The aim here is to find the biaxial strain in the (10-10) plane at which the density of InAs (wurtzite) reaches 5.416 g/cm³, within 0.008 g/cm³. The calculations use r2SCAN in VASP 6.6.1. The settings available for the runs were -0.8, 0, +0.8 and +1.6 %, and no others.

The first run, at 0 %, gives 5.527 g/cm³. The value so far is too high. Since stretching a crystal usually lowers its density, the next setting should lie on the side that corrects this, so we try +1.6 %, which gives 5.415 g/cm³. That is close enough to the target of 5.416 g/cm³, and the search stops after two runs. Interpolation between the runs puts the point of exactly 5.416 g/cm³ at about +1.586 %.